Which biaxial strain in the (0001) plane gives HfS2 (CdI2 type) a strain normal to the plane of 0.215 %, within 0.040 %? Runs with PBE+D3(BJ) in GPAW 26.7.0 are used to find it. Runs are available only at -1, -0.5, +0.5 and +1 %.

Starting at -1 %, the calculation gives 0.382 %. So far the result is too high. Because a crystal that is stretched in a plane usually gets thinner across it, the search moved to +0.5 %. That run gave -0.198 %. A linear estimate from the last two runs puts the target near -0.57 %. The closest setting is -0.5 %, which gives 0.193 %. The search finished after three runs. The last result is within the tolerance.

Below is a table of all runs from this description, listed in order of execution.

```
strain (%)  normal strain (%)
-1                      0.382
0.5                    -0.198
-0.5                    0.193
```